The Grüneisen parameter of crystals of space group I-42m and the search for a target value

Among 11 crystals of space group I-42m, we looked for a Grüneisen parameter of 0.663, within 0.010. The Grüneisen parameter was computed with PET-OMAD-S in UPET for one candidate at a time. The candidates and their shear modulus, taken from earlier calculations, are given below.

\begin{tabular}{lr}
\hline
candidate & shear modulus (GPa) \\
\hline
ZnCu2SiSe4 & 28.95 \\
Cu2ZnSnS4 & 27.79 \\
Ga4SbAs3 & 36.83 \\
Ga3InP4 & 38.73 \\
In4SbAs3 & 24.44 \\
Al3InP4 & 37.88 \\
Na4Mg3ZnAs4 & 19.72 \\
Cu2HgSiSe4 & 22.93 \\
Cu2HgSiTe4 & 19.15 \\
ZnCu2GeSe4 & 26.40 \\
Cu2HgSiS4 & 27.64 \\
\hline
\end{tabular}

Earlier results for crystals of space group I-42m show that those with a higher shear modulus mostly have a smaller Grüneisen parameter. We used this to guide the choice. Cu2HgSiSe4 was calculated first. It gives 0.773. The value is too high. The next candidate, ZnCu2GeSe4, has a higher shear modulus of 26.40 GPa and gives 0.804. For ZnCu2GeSe4, the value went the wrong way. The shear modulus alone does not decide the result. To lower the result, we chose ZnCu2SiSe4, whose shear modulus is higher (28.95 GPa). This gives 0.861. ZnCu2SiSe4 does not follow the rule of thumb, since its result lies further from the target. The shear modulus is not the only factor. To lower the result, we chose Ga4SbAs3, whose shear modulus is higher (36.83 GPa). This gives 0.657. The result is within the tolerance, so the search ends with this crystal after four runs.